**How I found the biaxial strain in the (001) plane for a chosen band gap in VCoSi (half-Heusler)**

To find the biaxial strain in the (001) plane that brings the band gap of VCoSi (half-Heusler) to 0.377 eV (within 0.008 eV), I ran a series of PBEsol calculations in Elk 10.4.9. I took the crystal structures from an earlier relaxation with r2SCAN and did not relax them again. The only settings I can do runs at are 0, +1, +2 and +3 %.

My first run was at 0 %, which gives 0.545 eV. With the first run placed at one end of the range of settings and its result too high, all remaining candidates lie on a single side. Among them, +2 % comes next, and it gives 0.431 eV. Fitting a straight line to the last two points puts the target near +2.9 %, so I ran the closest available setting, +3 %, and got 0.381 eV. That is within the tolerance, so I stopped there.